### Finding the biaxial strain in the (111) plane at which AlN (zinc blende) reaches a given minimum optical phonon frequency

Runs with MACE-MPA-0+D3(BJ) in MACE were made to find the biaxial strain in the (111) plane at which AlN (zinc blende) had a minimum optical phonon frequency of 646.39 cm⁻¹, within 3.00 cm⁻¹. The set of settings at which runs could be made was restricted to -2, -1, +1 and +2 %.

Starting at -2 %, the calculated value was 659.10 cm⁻¹. A value that was too high came from the first run, which had used the setting at the end of the range. The search therefore continued with +1 % on the only side left, and this run gave 617.69 cm⁻¹. The last two runs, joined by a straight line, pointed to about -1.1 %. At -1 %, the closest available setting, the result was 646.80 cm⁻¹. The result lay close enough to the target of 646.39 cm⁻¹, so the search stopped here.